At which biaxial strain in the (001) plane does the volume per atom of SnSiO4 (I4_1md) reach 9.62 Å³, within 0.03 Å³? We answer this with r2SCAN calculations in VASP. Only the settings -2.4, -1.2, 0, +1.2 and +2.4 % are available for runs.

At 0 %, the calculation gives 9.98 Å³.

Stretching a crystal usually gives it more volume. With the value so far too high, the search continues at −2.4 %, which yields 9.64 Å³.

This matches the target of 9.62 Å³ within tolerance. The search stops after two runs.